## Choosing the pressure at which SnF4 (C2/c) attains a required lattice parameter c

At which pressure does the lattice parameter c of SnF4 (C2/c) reach 4.9171 Å, to within 0.0010 Å? Calculations with PET-OMat-S+D3(BJ) in UPET 0.3.1 are used to find out. Only the settings 0, 1, 2, 3 and 4 GPa are available for calculation.

The first run, at 0 GPa, gives 4.9375 Å. As things stand the result is too high. We know that pressure usually shortens the lattice parameters, and this points towards 1 GPa. That setting gives 4.9294 Å. That was a move in the right direction, though not a large enough one. Going further, to 3 GPa, gives 4.9168 Å. The value lies inside the tolerance, so the search finishes with three runs. Between the runs, the value should equal 4.9171 Å exactly at about 2.95 GPa, by interpolation.